Among 12 crystals that contain zinc, we want one with a maximum zone-centre phonon frequency without LO shift of 691 cm⁻¹, give or take 20 cm⁻¹. The calculations use r2SCAN in the unnamed code and treat one candidate per run. Earlier calculations have already provided the bulk modulus of these candidates. They are listed here.

| candidate | structure | bulk modulus (GPa) |
|---|---|---|
| Zn2CdO3 | P6_3mc | 129 |
| ZnGeAs2 | I-42d | 70 |
| ZnCdAs4 | F222 | 49 |
| ZnGeSb2 | I-42d | 53 |
| ZnCd2Se2S | I-4m2 | 59 |
| Cu2ZnSnS4 | I-42m | 77 |
| Zn2Cd3Hg3Se8 | Cmm2 | 54 |
| MgZnO2 | Pmc2_1 | 137 |
| ZnO | P4_2/mnm | 138 |
| MgZnSi4O10 | Amm2 | 196 |
| ZnHg4S5 | I-4m2 | 62 |
| ZnBe3SeS3 | R3m | 86 |

Among crystals that contain zinc, a higher bulk modulus has mostly gone with a higher maximum zone-centre phonon frequency without LO shift in earlier results, and the search uses this to choose the next candidate.

First up is ZnGeAs2, with a result of 272 cm⁻¹.

That is too low, so the next candidate has a higher bulk modulus: ZnO, with 138 GPa. It gives 590 cm⁻¹.

Since the value is too low, we pick MgZnSi4O10, whose bulk modulus is higher at 196 GPa. The calculation gives 920 cm⁻¹.

The search ends here without a match. Judging from the results so far and the rule that guided the search, the crystal we want should have a bulk modulus between 138 GPa and 196 GPa, but none of the untried candidates falls in that range. The closest result was that of ZnO, at 590 cm⁻¹.